From a set of 12 crystals of space group I4/mmm, a crystal with a maximum zone-centre phonon frequency without LO shift of 562 cm⁻¹, within 10 cm⁻¹, is to be found by successive PET-OMat-S calculations with UPET.

Known values of the mean atomic mass are given for all candidates in the following table.

```
candidate   mean atomic mass (u)
Ni2Cu2Ru                    69.1
Sn4PbS5                     84.2
K5Sr2Bi3                    99.8
ZrFe2Sn2                    88.1
YSc2GaN4                    38.1
Fe2Ni                       56.8
PtRu4                      119.9
AlCo2Pt                     85.0
YSc2AlN4                    32.7
ZrHf2Si2N5                  57.4
GaRu3                       93.2
YSc2InN4                    43.7
```

Candidates are selected on the basis that, for crystals of space group I4/mmm, earlier results mostly link a higher mean atomic mass with a lower maximum zone-centre phonon frequency without LO shift.

ZrHf2Si2N5 is calculated first and gives 600 cm⁻¹. As the result is too high, Sn4PbS5 is calculated next, its mean atomic mass of 84.2 u being higher. It yields 216 cm⁻¹. A lower mean atomic mass is sought next because the value is too low, and Ni2Cu2Ru, with a mean atomic mass of 69.1 u, gives 269 cm⁻¹. The wanted crystal could not be located among the candidates examined. It is inferred from the results and the governing rule that its mean atomic mass lies between 57.4 u and 69.1 u, a range in which no untried candidate is found. Across the three runs performed, the closest value, 600 cm⁻¹, was computed for ZrHf2Si2N5.